Determination of the biaxial strain in the (0001) plane that gives Se (P3_121) a specified band gap

For Se (P3_121), the biaxial strain in the (0001) plane is sought at which the band gap equals 0.71 eV within a tolerance of 0.01 eV. The band gap is calculated with rVV10 using the unnamed code. Calculations are available only at 0, +1, +2 and +3 %.

Starting at 0 %, the calculation gives 0.56 eV. A value that is too low at the very edge of the range leaves only one direction open. Accordingly, +1 % is tried next, with a result of 0.64 eV. On a linear estimate from the last two points, the target would be met at about +1.9 %. A run at +2 %, the nearest setting available, gives 0.71 eV. The value is thus close enough to the target of 0.71 eV, and the search concludes.

The table below summarises every run described above, in the sequence in which it was performed.

| strain (%) | band gap (eV) |
|---|---|
| 0 | 0.56 |
| 1 | 0.64 |
| 2 | 0.71 |